For GaAs (zinc blende), the phonon-limited electron mobility at 300 K normal to the strained plane depends on the biaxial strain in the (001) plane. Using PBEsol in Quantum ESPRESSO 7.5, we search for the biaxial strain in the (001) plane that gives 11316 cm²/(V s), within 400 cm²/(V s). Mobilities combine HSE06 bands (VASP) with GGA electron–phonon couplings (Quantum ESPRESSO). Consider only 0, +1.5, +3 and +4.5 %, since runs at any other setting are not possible here.

We begin at 0 % and obtain 9045 cm²/(V s). At the outermost setting the value is too low. The remaining candidates all lie on one side, and the next is +3 %. This run gives 12571 cm²/(V s).

A straight line through the last two runs reaches the target at about +1.9 %. The nearest available setting is +1.5 %, which gives 10554 cm²/(V s). The target 11316 cm²/(V s) is bracketed by the adjacent settings +1.5 % and +3 %, but no setting gives a result within the tolerance. Of the two, +1.5 % is closer, at 10554 cm²/(V s). A linear estimate places the target at about +2.1 %.